# Adjusting share of Na replaced by Li to set the band gap of NaI (rock salt)

This search determines the share of Na replaced by Li that brings the band gap of NaI (rock salt) to 3.951 eV, within 0.030 eV. Calculations use PBE and are performed in Quantum ESPRESSO 7.5. Runs are available only at the following settings: 0, 25, 75 and 100 %.

First run: setting 100 %, result 4.243 eV.

The initial run, at the outermost available setting, gave a value that is too high. One side of the range is left. 25 % is tried next and yields 3.657 eV.

From a linear estimate the target lies at about 63 %. At 75 %, the nearest available setting, the value is 3.969 eV.

The search is terminated: the tolerance is satisfied after three runs.